Goal: the biaxial strain in the (0001) plane that brings the band gap of AlF3 (R-3c) to 7.99 eV, within 0.02 eV. Each run is a calculation with PBEsol in VASP. Runs are possible only at the following settings: -3, -1.5, 0, +1.5 and +3 %.

Starting at 0 %, the calculation gives 7.78 eV. The result lies below the target, and the direction is not yet known. A run at +3 % gives 7.55 eV. A linear estimate from the last two points puts the target near −2.7 %. I run at −3 %, the closest setting, and get 7.99 eV. This lies within the tolerance of the target, so the search ends here.

Below is the full list of these runs, in the order in which they were run.

| strain (%) | band gap (eV) |
|---|---|
| 0 | 7.78 |
| 3 | 7.55 |
| −3 | 7.99 |